Using r2SCAN in GPAW, we calculate the minimum direct gap of 12 crystals of space group C2 one by one until we find a minimum direct gap of 4.020 eV within 0.100 eV. Before starting, it helps to collect what earlier calculations tell us about the formation energy of each candidate:

| candidate | formation energy (eV/atom) |
|---|---|
| Al2Ga3Sb5 | -0.258 |
| Al3GaOs2 | -0.520 |
| Y2ScIn3N6 | -0.959 |
| ZnAl4CdSe8 | -0.978 |
| ZnGa4CdSe8 | -0.758 |
| LaTa2AlO8 | -3.174 |
| ZnAlInTe2S2 | -0.757 |
| ZnIn4CdSe8 | -0.744 |
| SiGeO4 | -2.318 |
| Zr6TiGeO16 | -3.458 |
| Al2B3Sb5 | 0.194 |
| Si11Ge | 0.004 |

For crystals of space group C2, earlier results suggest a simple rule: a higher formation energy usually means a smaller minimum direct gap. We let this rule steer the search.

For Al2Ga3Sb5, the first crystal we calculate, the minimum direct gap is 1.053 eV.

The result is below target, so LaTa2AlO8, with a lower formation energy of -3.174 eV/atom, is next. It gives 4.046 eV.

After two runs, LaTa2AlO8 gives 4.046 eV and meets the target, so we stop.